For CuCSN (R3m), the share of S replaced by Se is varied until the density comes to 3.075 g/cm³ within 0.030 g/cm³. Method: r2SCAN, program: the unnamed code. Only the settings 0, 25, 50, 75 and 100 % are available for calculation.

Starting at 100 %, a value of 3.580 g/cm³ is found. With the first value too high and the first setting already at the edge of the range, all remaining candidates lie on one side. The run at 75 % followed, giving 3.451 g/cm³. The linear estimate is about 2 %. Nearest setting: 0 %. Result: 2.978 g/cm³. By a straight line through the two latest results, the target lies at about 15 %. The run at 25 %, nearest to it, gives 3.151 g/cm³. No available setting reaches 3.075 g/cm³ within the tolerance. The target falls between the results at 0 % and 25 %, two neighbouring settings. Of these, 25 % is closer, with 3.151 g/cm³. A linear estimate between the two results places the target at about 14 %.